Which of 9 crystals that contain sulfur has a density of 5.0 g/cm³, within 0.1 g/cm³? To find out, we calculate the density of one candidate after another with PBE in the unnamed plane-wave code.

For all candidates, the mean atomic mass is known in advance. The values are as follows.

```
candidate  structure  mean atomic mass (u)
Sc4Se3S        Pm-3m                    56
Ag8S3O         F-43m                    81
LiIn2CuS4        I-4                    54
Al4PS3N        P-6m2                    28
ZnHgS2        P4/mmm                    83
Ga2TeS2       I4_1md                    66
Na3SI          Pm-3m                    46
ZrAgS2           R3m                    66
MgAu2SiS4     Pmn2_1                    72
```

Earlier results for crystals that contain sulfur show that those with a higher mean atomic mass mostly have a higher density. This guides the choice of the next candidate. For Ga2TeS2, the first crystal calculated, the result is 4.1 g/cm³. This is too low, so a crystal with a higher mean atomic mass is next: Ag8S3O, whose mean atomic mass is 81 u. It gives 5.5 g/cm³. From a linear estimate through the last two results, the target lies near a mean atomic mass of 76 u. The closest remaining candidate is MgAu2SiS4, at 72 u, which gives 5.1 g/cm³. It matches the target of 5.0 g/cm³ within the tolerance, and the search stops after three runs.